# Selection by maximum zone-centre phonon frequency without LO shift within a set of crystals that contain indium

The question is which of 11 crystals that contain indium has a maximum zone-centre phonon frequency without LO shift of 315 cm⁻¹, within 10 cm⁻¹. The maximum zone-centre phonon frequency without LO shift is calculated one candidate at a time with PET-MAD-S 1.6+D3(BJ) in UPET. The bulk modulus of each candidate is known from earlier calculations. The values are listed below.

```
candidate           bulk modulus (GPa)
InBiSb4Te9 (Cm)                   29.8
Al2Ga2InAs5 (R3m)                 65.4
LuScInN3 (Imm2)                  184.3
YSc2InN4 (R3m)                   181.7
Al2GaIn2Sb5 (Imm2)                48.1
In4Te2SeS (Pm)                    28.4
Lu2ScInN4 (I-4m2)                181.9
LiIn3P2Te2 (P-4m2)                42.2
In4SbAs2P (Cm)                    55.8
GaIn4Sb4P (Cm)                    48.8
In5As3P2 (R3m)                    61.4
```

Among crystals that contain indium, a higher bulk modulus mostly goes with a higher maximum zone-centre phonon frequency without LO shift. The search uses this rule to choose the next candidate.

1. First, GaIn4Sb4P is calculated. The result is 300 cm⁻¹.
2. The target is higher than this result. A candidate with a higher bulk modulus is therefore chosen. In4SbAs2P, at 55.8 GPa, gives 306 cm⁻¹.

This matches the target of 315 cm⁻¹ within the tolerance. It is the crystal that was sought.